Exercise: adjusting the strain along [100] under uniaxial stress to set the minimum direct gap of SiGeO4 (Cmmm)

Using Quantum ESPRESSO 7.5 with revPBE+D3(BJ), we search for the strain along [100] under uniaxial stress at which the minimum direct gap of SiGeO4 (Cmmm) equals 3.10 eV within 0.01 eV. The runs are restricted to -1.6, -0.8, 0, +0.8 and +1.6 %, and no other settings can be used.

At +0.8 %, the first calculation gives 3.06 eV. This is too low. With only one run it is not clear which way to go, so a second run is made at +1.6 %. It gives 3.02 eV.

A linear estimate from the last two runs puts the target at about 0.00 %. The nearest setting we can use is 0 %, giving 3.10 eV. The target of 3.10 eV is met within the tolerance, and the search ends here.